Among 11 crystals that contain aluminium, one with a formation energy of -1.5830 eV/atom, within 0.0700 eV/atom, is to be found. Candidates are calculated one by one with PBE in CP2K.

We already know the mean atomic mass of all candidates:

```
candidate           structure  mean atomic mass (u)
TiNbAl6                  C2/m                  37.8
AlGePbH                  P3m1                  77.0
NbAl6W                 P4/mmm                  54.8
AlGa3Bi2As2              P3m1                 100.5
Al5GaIn2                 Fmmm                  54.3
AlCo2O4                spinel                  29.8
LaAlO3       cubic perovskite                  42.8
AlInSbP                  P3m1                  73.6
AlGaIn4Sb6                 Pm                 107.2
Al2Ga6PN7                  Cm                  37.6
Al4AsP3            I2_12_12_1                  34.5
```

Earlier calculations on crystals that contain aluminium show that the formation energy mostly increases with the mean atomic mass. This rule, which we apply only to crystals that contain aluminium, guides the choice.

Starting with AlGePbH, we find a formation energy of 0.1595 eV/atom. We are above the target, so we move to Al4AsP3, with a lower mean atomic mass of 34.5 u. Its result is -0.6325 eV/atom. Since the value is too high, we look for a lower mean atomic mass. AlCo2O4, at 29.8 u, gives -1.5668 eV/atom. The result fits the target of -1.5830 eV/atom, so this is the crystal we wanted. In all, the search took three runs.